Which biaxial strain in the (001) plane gives NaLiCu2Se2 (Immm) the mean nearest-neighbour distance we want

At what biaxial strain in the (001) plane does NaLiCu2Se2 (Immm) reach a mean nearest-neighbour distance of 2.3900 Å, to within 0.0008 Å? I run PBEsol calculations in the unnamed plane-wave code to answer that. The available runs cover -2, -1, 0, +1 and +2 %, with nothing in between.

The first run, at 0 %, gives 2.3962 Å.
So far the value comes out too high. I choose −1 % next because stretching a crystal usually moves its atoms apart, and it gives 2.3922 Å.
Drawing a straight line through the last two results, I expect the target near −1.5 %. I run the nearest available setting, −2 %, and get 2.3884 Å.
Although 2.3900 Å falls between the results for the neighbouring settings −2 % and −1 %, neither of them comes within the tolerance, so the search ends without a match. Of the two, −2 % comes closest with 2.3884 Å, and interpolating linearly between them puts the target near −1.6 %.